Of 8 aluminium-doped crystals that contain nitrogen, the aim was to identify one with a change in volume per atom of 1.213 %, to within 0.100 %. The change in volume per atom was obtained with MACE-MPA-0 in MACE, candidate by candidate. The distance to the site's neighbours of each candidate was already known from earlier calculations and is listed below.

```
candidate   crystal structure                      defect  mean distance to neighbours (Å)
SiC2N4                  Pn-3m  Al-doped, cell of 28 atoms                             1.66
Ca4GeN4                P2_1/c  Al-doped, cell of 36 atoms                             1.94
Si3N4                  P6_3/m  Al-doped, cell of 28 atoms                             1.83
Mg2SiSnN4                 I-4  Al-doped, cell of 32 atoms                             1.90
Zn4Si3GeN8                P-4  Al-doped, cell of 32 atoms                             1.95
HfN                 rock salt  Al-doped, cell of 32 atoms                             2.12
Sc2InN3                I4/mmm  Al-doped, cell of 30 atoms                             2.17
YScN2                    P3m1  Al-doped, cell of 36 atoms                             2.25
```

Earlier results for aluminium-doped crystals that contain nitrogen showed that those with a larger distance to the site's neighbours mostly had a smaller change in volume per atom, and this guided the choice of candidates.

The calculation for Al-doped Sc2InN3, the first candidate, gave -1.602 %. As the result lay below the target, Al-doped Mg2SiSnN4 was taken next for its smaller distance to the site's neighbours of 1.90 Å, and it gave 1.218 %. This crystal met the target within the tolerance, which concluded the search after two runs.